Finding a target formation energy within crystals of space group I4/mmm

Which of 12 crystals of space group I4/mmm has a formation energy of -0.638 eV/atom, within 0.100 eV/atom? Candidates are calculated one by one with MACE-MPA-0 in MACE 0.3.16.

Below, the mean nearest-neighbour distance of each candidate, taken from earlier calculations.

| candidate | mean nearest-neighbour distance (Å) |
|---|---|
| Sm2CuO4 | 2.165 |
| Fe2Ni3Pt2 | 2.570 |
| Al3Cu | 2.764 |
| Sc2In2As3N | 2.467 |
| Ti3Mo2N5 | 2.115 |
| HfTi2N3 | 2.098 |
| Y2SeO2 | 2.448 |
| ZrFe2Si2 | 2.390 |
| Zn2InPO2 | 2.207 |
| SnPb6Se7 | 3.082 |
| MnFePt6 | 2.773 |
| Zr2Hf3N5 | 2.244 |

The choice rests on earlier results for crystals of space group I4/mmm. There, the formation energy is mostly higher where the mean nearest-neighbour distance is larger. First up: HfTi2N3. Result: -1.784 eV/atom. To bring the value up, the next candidate has a larger mean nearest-neighbour distance: Y2SeO2 (2.448 Å). It returns -3.144 eV/atom. The rule of thumb fails for Y2SeO2, whose result drifted from the target. More than mean nearest-neighbour distance is at work. To bring the value up, the next candidate has a larger mean nearest-neighbour distance: SnPb6Se7 (3.082 Å). It returns -0.554 eV/atom. The search ends here, after three runs. This crystal is the one sought.